Finding the strain along [001] under uniaxial stress that gives SnSeS (P2/m) a set volume per atom

Using SevenNet-l3i5+D3(BJ) in SevenNet, we searched for the strain along [001] under uniaxial stress giving a volume per atom of 24.61 Å³ for SnSeS (P2/m), to within 0.01 Å³. The search was limited to the settings for which runs were possible, namely 0, +1, +2 and +3 %.

At 0 %, the first result was 24.53 Å³.

The value was too low. Since stretching a crystal usually gives it more volume, the next run used +2 %, which gave 24.67 Å³.

A straight line through the last two runs reached the target at about +1.1 %. The nearest available setting was +1 %, which gave 24.60 Å³.

The value was within the tolerance, which ended the search.